Candidates from films with (11-20) faces with a target electron affinity

Among 8 films with (11-20) faces, an electron affinity of 4.50 eV (tolerance 0.04 eV) is sought. Each candidate is calculated in turn with PBE using CP2K 2026.2. The structures used here come from an earlier relaxation with PBEsol.

The band gap of each candidate is known from previous calculations:

```
candidate        crystal structure   film  band gap (eV)
AlGaPN(11-20)                 P3m1  5.3 Å          1.085
SiGe2C(11-20)                 P3m1  3.5 Å          0.448
MgGaInO4(11-20)                R3m  8.4 Å          1.828
Al2GaSb3(11-20)               P3m1  8.7 Å          0.661
In2SbP(11-20)                  R3m  6.6 Å          0.309
TiSiC2(11-20)               P6_3mc  8.1 Å          0.618
NaInS2(11-20)                 R-3m  5.7 Å          1.388
ScInPN(11-20)                  R3m  3.8 Å          1.923
```

Trend from earlier results, limited to films with (11-20) faces: larger band gap, mostly smaller electron affinity. Candidates are picked accordingly.

The search starts with TiSiC2(11-20), which gives 3.70 eV. To bring the value up, In2SbP(11-20) is taken next, with a smaller band gap of 0.309 eV. It gives 4.52 eV. This crystal meets the criterion, so no further candidates are checked.